Sought here is the biaxial strain in the (111) plane that gives Cs2AgSbCl6 (Fm-3m) a minimum direct gap of 2.238 eV within 0.008 eV. The values come from PBEsol in VASP. Runs are possible only at 0, +1.2, +2.4 and +3.6 %.

Starting at +2.4 % yields 2.146 eV. One point cannot show which way raises the value, so a second run is made at +1.2 %: 2.239 eV. This falls within the tolerance, so the search for 2.238 eV ends with two runs. Exactly 2.238 eV would correspond, by interpolation, to about +1.21 %.